# Search among crystals that contain zirconium for a target maximum zone-centre phonon frequency without LO shift

Calculations with r2SCAN in the unnamed plane-wave code are made for one candidate at a time to find which of 8 crystals that contain zirconium has a maximum zone-centre phonon frequency without LO shift of 716.13 cm⁻¹ to within 20.00 cm⁻¹. The known mean atomic mass of each candidate is listed below.

```json
[
  {"candidate": "Zr2HfSnO8", "structure": "I-42m", "mean atomic mass (u)": 50.6},
  {"candidate": "ZrO2", "structure": "P4_2/mnm", "mean atomic mass (u)": 41.1},
  {"candidate": "MgZr3", "structure": "I4/mmm", "mean atomic mass (u)": 74.5},
  {"candidate": "ZrTaGe2", "structure": "R-3m", "mean atomic mass (u)": 104.4},
  {"candidate": "Zr2HfN3", "structure": "P-3m1", "mean atomic mass (u)": 67.2},
  {"candidate": "ZrNbN2", "structure": "P4/mmm", "mean atomic mass (u)": 53.0},
  {"candidate": "BaZrO3", "structure": "cubic perovskite", "mean atomic mass (u)": 55.3},
  {"candidate": "ZrHfNb2N4", "structure": "P-6m2", "mean atomic mass (u)": 63.9}
]
```

For crystals that contain zirconium, earlier results link a higher mean atomic mass to a mostly lower maximum zone-centre phonon frequency without LO shift. The next candidate is chosen on that basis.

Starting with ZrHfNb2N4, the calculated maximum zone-centre phonon frequency without LO shift is 643.01 cm⁻¹. This is too low, so a crystal with a lower mean atomic mass is next: BaZrO3, with 55.3 u. It gives 495.13 cm⁻¹. Contrary to the guiding rule, BaZrO3 is further from the target. Other factors besides mean atomic mass are involved, and the search goes on. Since the result is below target, ZrO2 is chosen for its lower mean atomic mass of 41.1 u. It gives 777.55 cm⁻¹. By a linear estimate the target corresponds to a mean atomic mass of about 44.2 u. The nearest remaining candidate, Zr2HfSnO8 (50.6 u), gives 722.21 cm⁻¹. This crystal meets the target, and no further candidates need to be checked.